We have 11 crystals of four elements. We want one with a band gap of 1.1 eV, give or take 0.1 eV. Each candidate is calculated in turn with TASK in GPAW. Before these calculations, all structures had been relaxed with r2SCAN.

Each candidate's mean atomic mass is known in advance, as follows:

```
candidate   structure  mean atomic mass (u)
MgWPb2O6        Fm-3m                    72
ZrTiPb2O6        I4mm                    65
In2CdSnP4       I-42m                    73
SrCaSn2O6       Fm-3m                    46
Sr2SiGeN4         I-4                    41
TiGe2SnO6       Fm-3m                    41
GaAuSiSe4         I-4                    87
LaYAl2O6       P4/mmm                    38
BaMnSbF        P4/nmm                    83
SnPb5TeSe5       P3m1                   140
YNbSi2O8        I-4m2                    30
```

Earlier results on crystals of four elements help here. Where the mean atomic mass is higher, the band gap is mostly smaller. The next candidate is chosen on this basis. The first candidate is TiGe2SnO6. Its band gap comes out as 2.7 eV. Too high. The next choice is BaMnSbF, whose mean atomic mass is higher, at 83 u. Its result is 1.6 eV. The result is too high. GaAuSiSe4 has a higher mean atomic mass, namely 87 u. It comes out at 2.1 eV. The rule of thumb does not hold for GaAuSiSe4. Its result moved away from the target. Clearly, the mean atomic mass is not the only factor. We are above the target. We pick a crystal with a higher mean atomic mass. That is SnPb5TeSe5, with 140 u, and it gives 1.1 eV. This is the crystal we were looking for. Its result matches the target, 1.1 eV.